## Finding the volume per atom that gives CsI (rock salt) the wanted pressure

I want to find the volume per atom at which CsI (rock salt) has a pressure of 7.2 GPa, to within 0.4 GPa. The runs use r2SCAN in VASP. For reference, the settings that can be run are 42.936, 46.96, 59.01 and 59.551 Å³. Values in between cannot be computed directly.

First run: at 59.01 Å³, the value is 0.0 GPa.

So far the result is too low. It is known that a smaller volume means a higher pressure. That points to 42.936 Å³ as the next setting, and it gives 7.1 GPa. With this result inside the tolerance, the search is complete after two runs.